The question is which of 12 crystals of three elements has an effective electron mass of 0.30 mₑ, within 0.01 mₑ. The effective electron mass is calculated for one candidate at a time with LDA in FLEUR. Before these calculations, the structures were relaxed with PBE.

Earlier calculations provide the minimum direct gap for all candidates. These values are collected below.

```
candidate         structure  minimum direct gap (eV)
Zn3HgS4                P3m1                      0.6
Mg2PCl                 P3m1                      1.5
Hf2SnN4                Imma                      1.5
ScInN2                 P3m1                      1.3
Al2SbAs               P-4m2                      0.6
InBN2                  P3m1                      0.8
GeSiC2                P-4m2                      1.8
Mg3HgO4                Cmmm                      1.0
ScInN2               P4/mmm                      0.6
CdPb2Cl6             I4/mmm                      2.2
PbZrO3     cubic perovskite                      2.3
La4N3F3                P2/m                      1.0
```

Among crystals of three elements, a larger minimum direct gap has mostly gone with a larger effective electron mass in earlier results, and the choice is made accordingly.

The first candidate is ScInN2 (P4/mmm), whose effective electron mass comes out as 0.09 mₑ.

The value lies below the target. Choosing a larger minimum direct gap, the next candidate is Mg2PCl at 1.5 eV, giving 0.24 mₑ.

A straight line through the two latest results reaches the target at a minimum direct gap near 1.9 eV. With 1.8 eV, GeSiC2 is the nearest remaining candidate and gives 0.31 mₑ.

This crystal is therefore the one sought, and the search ends.